## Selecting crystals that contain lithium by effective hole mass

Calculations with LDA in SIESTA 5.4.2, done one candidate at a time, are used to find which of 9 crystals that contain lithium has an effective hole mass of 2.641 mₑ within 0.080 mₑ. The crystal structures had been relaxed with PBE before these calculations. Earlier calculations give the band gap of each candidate, as listed below.

| candidate | band gap (eV) |
|---|---|
| Li2TaNbO6 (C2/c) | 3.72 |
| NaLi7B4O10 (P1) | 4.28 |
| NaLiTa2O6 (R3) | 3.14 |
| CsLiAu2S2 (C2/m) | 2.19 |
| NaLiCu2Te2 (P-3m1) | 0.74 |
| NaLiNb2O6 (R3) | 3.09 |
| LiAgPdO2 (Imm2) | 0.61 |
| CsLi2AuS2 (C2/m) | 2.44 |
| NaLi7O4 (R-3m) | 2.18 |

Within crystals that contain lithium, earlier results link a larger band gap to a larger effective hole mass in most cases, which guides the choice of candidates.

The first candidate is NaLi7B4O10, with an effective hole mass of 2.801 mₑ. Too high a value calls for a smaller band gap. The candidate NaLiTa2O6, with 3.14 eV, is calculated next and gives 2.622 mₑ. The search ends here, since this crystal meets the target of 2.641 mₑ.